Among 12 films that contain nitrogen, the one with an ionisation energy of 3.767 eV is to be found, to within 0.090 eV. The candidates are calculated one at a time in VASP with PBE.

The table below gives the mean nearest-neighbour distance for each candidate, as obtained in earlier calculations.

```
candidate        crystal structure                     film  mean nearest-neighbour distance (Å)
AlB2N3(100)                   Imm2                    4.1 Å                                1.553
YSc5N6(100)                   C2/m                   13.8 Å                                2.241
MgHfN2(110)                  I-42d                    3.4 Å                                1.961
Sc3AlInN5(010)                Imm2                    9.0 Å                                2.173
Y2ScAlN4(11-20)                R3m                    4.9 Å                                2.105
GaBPN(11-20)                   R3m                    8.0 Å                                1.726
ScAlN2(010)                     Cm                    5.1 Å                                1.895
BN(10-10)                 wurtzite                    6.6 Å                                1.424
Ge2SiN4(010)                P2_1/m                    6.1 Å                                1.735
Al2GaAs2N(100)                Imm2                    7.6 Å                                2.075
ScAl4N5(10-10)                   –  14 Å, Sc at the surface                                1.906
ZnGeN2(11-20)                  R3m                    9.7 Å                                1.866
```

Earlier results for films that contain nitrogen show that those with a larger mean nearest-neighbour distance mostly have a lower ionisation energy. This is used to guide the choice of the next candidate.

First, ZnGeN2(11-20) is calculated, and a value of 5.336 eV is found. A larger mean nearest-neighbour distance should bring the value down, so YSc5N6(100) is chosen, with 2.241 Å. Its result is 3.758 eV. This crystal is therefore the one that was looked for, and the search is complete.